Target: a volume per atom of 13.183 Å³ within 0.009 Å³ for TiAl2Mo3C2 (P3m1). Variable: strain along [0001] under uniaxial stress. Calculations: PBEsol, Quantum ESPRESSO. The admissible settings are -1, 0, +1 and +2 %, and no others.

First result, at 0 %, is 13.069 Å³. The value so far is too low. Since stretching a crystal usually gives it more volume, the next setting is +2 %, on the side this indicates. It gives 13.188 Å³. This is within the tolerance, and the search ends.